## Searching films with (100) faces for a target ionisation energy

Target: an ionisation energy of 6.3 eV, within 0.1 eV. The candidates are 9 films with (100) faces. Their ionisation energy is calculated one by one with PBE in VASP. The crystal structures were relaxed beforehand with PBEsol. Earlier calculations give the band gap of each candidate. The table lists them.

\begin{tabular}{lrrr}
\hline
candidate & crystal structure & film & band gap (eV) \\
\hline
Si3Ge(100) & Fmm2 & 7.8 Å, H-capped & 1.28 \\
GaInO3(100) & C2/m & 6.3 Å & 2.03 \\
BaCO3(100) & C2/m & 6.7 Å & 3.86 \\
Mg3H2Cl2F2(100) & – & 7 Å, F at the surface & 4.71 \\
SrZnNF(100) & P4/nmm & 7.3 Å & 1.05 \\
HfO2(100) & P4\_2/nmc & 8.9 Å & 3.24 \\
Zr4As4C(100) & I4/mmm & 9.3 Å & 0.30 \\
RbNaLi2O2(100) & Pmn2\_1 & 3.4 Å & 1.49 \\
AlInO3(100) & C2/m & 18.9 Å & 2.59 \\
\hline
\end{tabular}

Earlier results for films with (100) faces show a trend. Those with a larger band gap mostly have a higher ionisation energy. This guides the choice. The rule applies only to films with (100) faces. First candidate: RbNaLi2O2(100). The calculation gives 2.8 eV. The result is below the target. So a crystal with a larger band gap comes next: Mg3H2Cl2F2(100), at 4.71 eV. It yields 6.7 eV. A linear estimate from the last two results points to a band gap near 4.38 eV. The closest candidate left is BaCO3(100), with 3.86 eV. Its result is 5.3 eV. No crystal was found. By the guiding rule, the band gap should lie between 3.86 eV and 4.71 eV. None of the remaining candidates has a band gap in that window. The nearest value was 6.7 eV, for Mg3H2Cl2F2(100). The target was 6.3 eV.